Calculations with r2SCAN, run in GPAW, are used to locate the pressure at which the volume per atom of BaSn2AsP (P4mm) comes to 33.4 Å³, with a tolerance of 0.3 Å³. Calculations are available at 0, 1.5, 3 and 6 GPa and at no other settings.

Starting at 0 GPa gives a value of 34.2 Å³. With the current result too high, the next step follows from the fact that pressure lowers the volume per atom. That step is 3 GPa, and its value is 31.8 Å³. Drawing a straight line through the two latest points, one expects the target at roughly 1.0 GPa. At 1.5 GPa, the nearest setting available, the calculation gives 32.9 Å³. The neighbouring settings 0 GPa and 1.5 GPa bracket the target of 33.4 Å³, yet neither result lies within the tolerance. The closer of the two is 1.5 GPa, with 32.9 Å³. A straight line between the two results reaches the target at about 0.9 GPa.